This entry records a search over biaxial strain in the (0001) plane for TiSiC2 (P3m1). The target is a density of 3.619 g/cm³, within 0.010 g/cm³, and each run is an r2SCAN calculation in GPAW. The available runs cover -1.5, 0, +1.5 and +3 % and nothing in between.

The run at 0 % comes out at 3.541 g/cm³. With the value too low, I used what is known from physics: stretching a crystal usually lowers its density. That pointed me to -1.5 %, and the run gave 3.620 g/cm³. That is within the tolerance, so I ended the search here after two runs. An interpolation between the runs puts exactly 3.619 g/cm³ at about -1.48 %.